At what thickness of a film with (010) faces does Al3Cu (R-3m) reach a work function of 4.202 eV, to within 0.020 eV? Calculations with PBEsol in Quantum ESPRESSO 7.5 can settle this. For this one, runs can be done at 4.2, 5.6, 7 and 8.4 Å and nowhere in between.

At 8.4 Å the result is 4.033 eV. Too low on the first try, and that try was already at one end of the range. So the remaining candidates all lie on one side, and the next run uses 7 Å, giving 4.196 eV. That is within the tolerance, so the search stops here.